**Finding the biaxial strain in the (0001) plane that gives In4SbAs2P (R3m) a chosen density**

The biaxial strain in the (0001) plane is varied until the density of In4SbAs2P (R3m) comes to 5.421 g/cm³, within 0.010 g/cm³. The runs use LDA in CP2K. A run can be set up at 0, +1, +2 and +3 %, but not at any other setting.

The first setting is 0 %, and it gives 5.568 g/cm³.

The current result is too high, and stretching a crystal usually lowers its density. The search therefore continues with +1 %, which gives 5.492 g/cm³.

A linear estimate from the last two runs points to about +1.9 %. The closest setting on offer is +2 %. It gives 5.419 g/cm³.

That lies within the tolerance around the target of 5.421 g/cm³. The search stops here.